Using the unnamed code and r2SCAN, a series of runs was performed on InP (zinc blende) to locate the uniaxial strain along z at which its shortest interatomic distance equals 2.534 Å within 0.001 Å. Runs can be carried out at -3, -2.5, -2, -1.5, -1, -0.5 and 0 % and at no other settings.

At -0.5 %, the initial calculation yields 2.554 Å.

The result up to this point is too high. Given that stretching a crystal usually moves its atoms apart, the setting -2 % is taken next, and it gives 2.541 Å.

From a linear estimate based on the last two runs, about -2.81 % is expected to give the target. The calculation is therefore run at -3 % and returns 2.532 Å.

As -3 % and -2 % enclose the target, the search continues at -2.5 %, where the value is 2.537 Å.

The results for -3 % and -2.5 %, which are neighbours among the available settings, lie on opposite sides of 2.534 Å, and neither is within the tolerance. The closest result is that of -3 %, namely 2.532 Å. Drawing a straight line between the two results, the target is met at about -2.80 %.

For reference, the runs are summarised below in the order of their execution.

```
strain (%)  shortest distance (Å)
-0.5                        2.554
-2                          2.541
-3                          2.532
-2.5                        2.537
```